The pressure that brings HfWO5 (I4mm) to a chosen lattice parameter a

This search looks for the pressure that gives HfWO5 (I4mm) a lattice parameter a of 5.313 Å, within 0.001 Å. Each run is a calculation with PBE in VASP 6.6.1. Runs were possible at a fixed set of values, namely 0, 1.5, 3, 4.5 and 6 GPa.

At 3 GPa, the first calculation yields 5.306 Å.

The result is too low. Basic physics says that pressure usually shortens the lattice parameters. This makes 1.5 GPa the sensible next setting. It returns 5.313 Å.

That is within the tolerance, so the search ends here.